We are looking for a crystal among 11 crystals of space group P3m1 whose minimum direct gap is 0.549 eV, give or take 0.060 eV. Each candidate is calculated separately with r2SCAN in VASP. We start from the volume per atom of each candidate, which earlier calculations provide. The table shows the values.

| candidate | volume per atom (Å³) |
|---|---|
| Al2GaP2N | 17.2 |
| MgTiN2 | 10.9 |
| Mg5HgS6 | 23.2 |
| MgInBiH6 | 15.2 |
| Sc5In3N8 | 14.0 |
| YScAlN3 | 11.4 |
| Zn5HgTe3S3 | 25.1 |
| Ge5SnTeSe5 | 25.1 |
| AlGaSbP | 24.4 |
| ScAl2InN4 | 12.7 |
| Al2GaN3 | 10.7 |

Within crystals of space group P3m1, earlier results link the two properties. Crystals with a larger volume per atom mostly have a smaller minimum direct gap, and we pick the next candidate with this in mind.

We start with Sc5In3N8, which gives 1.249 eV. Too high. We pick Al2GaP2N, whose volume per atom is larger at 17.2 Å³, and obtain 0.552 eV. This crystal meets the target of 0.549 eV within the tolerance, so we stop after two runs.